## Locating a target electron affinity among films with (110) faces

The aim was to find which of 12 films with (110) faces has an electron affinity of 5.241 eV to within 0.200 eV. Candidates were calculated one after another with GPAW at the r2SCAN level. Prior to these calculations, all structures were relaxed at the PBEsol level.

The following table lists the candidates together with their band gap, taken from earlier calculations.

| candidate | crystal structure | film | band gap (eV) |
|---|---|---|---|
| In2Tl3I5(110) | – | 15 Å, In at the surface | 1.207 |
| InN(110) | zinc blende | 7.1 Å | 0.815 |
| PbTe(110) | rock salt | 9.1 Å | 1.071 |
| In2SbAs(110) | – | 9 Å, Sb at the surface | 0.898 |
| GaCuSe2(110) | I-42d | 5.9 Å | 0.775 |
| InCuSe2(110) | I-42d | 12.2 Å | 0.698 |
| GeSn(110) | zinc blende | 10.8 Å, H-capped | 0.784 |
| LuNbO4(110) | I4_1/amd | 10.1 Å | 4.216 |
| TiSnSe4(110) | Imma | 5.2 Å | 0.695 |
| CsI(110) | CsCl type | 12.7 Å | 4.213 |
| AlAs(110) | – | 14 Å, As at the surface | 1.153 |
| RbH(110) | rock salt | 12.6 Å | 2.849 |

The choice of the next candidate was based on earlier results for films with (110) faces, according to which a larger band gap is mostly accompanied by a smaller electron affinity. A value of 3.985 eV was obtained for the first candidate, In2Tl3I5(110). The result lay below the target. Accordingly, a candidate with a smaller band gap was selected, namely TiSnSe4(110) (0.695 eV), which gave 5.108 eV. This crystal is therefore the one that was sought, and the search was ended.